The question here is which biaxial strain in the (0001) plane gives SnS2 (P6_3mc) a density of 4.58 g/cm³, within 0.01 g/cm³. I calculated it with LDA in SIESTA. The only settings available for runs are -1, 0, +1 and +2 %.

I began with 0 % and got 4.63 g/cm³.

The result so far is too high. Since stretching a crystal usually lowers its density, I moved to +1 %, which gives 4.58 g/cm³. That is within the tolerance, so the search ends here.